I wanted to find the biaxial strain in the (010) plane at which PdPt3Si2 (Amm2) has a density of 13.964 g/cm³, give or take 0.010 g/cm³, and used MACE-MPA-0 in MACE 0.3.16 to get there. I can only run the calculations at -2, -1, 0, +1 and +2 %, so the answer has to come from one of those settings.

First I tried -2 %. That gives 14.135 g/cm³. The result so far is too high, and stretching a crystal usually lowers its density. That points to -1 %, and the run there gave 14.054 g/cm³. Fitting a straight line to the last two points puts the target near +0.1 %, so I ran the closest available setting, 0 %, and got 13.967 g/cm³. That falls inside the tolerance, and the search took three runs in total.